This section looks for a crystal among 12 crystals of four elements whose Young's modulus is 82 GPa, within 2 GPa. Candidates are calculated one after another with Stillinger-Weber in LAMMPS. Earlier calculations give the volume per atom for every candidate, as listed here.

```
candidate          volume per atom (Å³)
Cd3Hg3Te4S2 (Pm)                   30.6
Zn2Cd4Se3S3 (Pm)                   24.5
Zn3CdSeS3 (Cm)                     21.8
Zn4TeSeS2 (P1)                     22.9
Zn12Te10SeS (P1)                   27.1
ZnCdTeSe (Pmm2)                    28.0
ZnCd5SeS5 (Cm)                     24.4
Cd2Hg3Te3Se2 (Cm)                  31.3
ZnCd4Se2S3 (Imm2)                  24.8
CdHg4Te4Se (P1)                    32.5
ZnHg7Te5Se3 (R3m)                  30.8
Cd6Te2SeS3 (Cm)                    28.1
```

Within crystals of four elements, earlier results point to a lower Young's modulus for those with a larger volume per atom, in most cases. This serves as a guide in the search.

1. Starting with Zn4TeSeS2, the calculation gives 93 GPa.
2. The result exceeds the target. Moving to a larger volume per atom, the next candidate is ZnCd4Se2S3 (24.8 Å³), which gives 87 GPa.
3. Drawing a straight line through the last two points, the target lies near a volume per atom of 26.4 Å³. The closest candidate left is Zn12Te10SeS, at 27.1 Å³, with a result of 65 GPa.

The search closes here with no crystal found, after three runs. Expected range for volume per atom, from the results and the search rule: 24.8 Å³ to 27.1 Å³. No candidate that is still untried lies within it. Closest result: 87 GPa, for ZnCd4Se2S3.